# Screening crystals that contain magnesium for a wanted refractive index

Among 12 crystals that contain magnesium, the goal is a refractive index of 2.3, within 0.1. Candidates are calculated individually with r2SCAN using the unnamed plane-wave code.

Earlier calculations give the band gap for every candidate, listed below.

```
candidate     structure  band gap (eV)
MgS           NiAs type            4.1
MgHfO3              R-3            5.6
MgAs2O6            C2/m            3.3
MgZnSiGeP4          I-4            1.6
MgHfF6              R-3            8.4
MgSnO3              R-3            3.5
MgCdSe2             R3m            1.9
Mg2Zn2SiSnO8       Imm2            2.6
MgO2               Pa-3            4.7
Mg2SiO4          spinel            6.0
MgTiO3              R-3            4.1
Ca5MgSe6             Cm            3.5
```

Among crystals that contain magnesium, the earlier results show a trend: a larger band gap mostly comes with a lower refractive index. This tells us where to look.

Starting with Ca5MgSe6, the calculated refractive index is 1.9.

Too low, so the next choice is MgZnSiGeP4, whose band gap is smaller at 1.6 eV. The result is 3.0.

From a straight line through the two most recent results, the target should sit at a band gap of about 2.8 eV. The best match left is Mg2Zn2SiSnO8 at 2.6 eV, giving 1.9.

A straight line through the last two results puts the target at a band gap of about 2.2 eV. Of the remaining candidates, MgCdSe2 is closest, at 1.9 eV, and it gives 2.3.

With this result the crystal counts as a match for 2.3, and no further candidates need to be checked.